The minimum direct gap of MgCdS2 (P3m1) is to reach 2.576 eV within 0.010 eV. The thickness of a film with (11-20) faces needed is found by calculations with PBEsol in the unnamed plane-wave code. Runs are possible only at 6.1, 8.1, 10.2 and 12.2 Å.

At 8.1 Å: 2.490 eV. The result is too low, but a single run does not give the direction. At 6.1 Å: 2.575 eV. The search is complete after two runs, as this result lies within tolerance.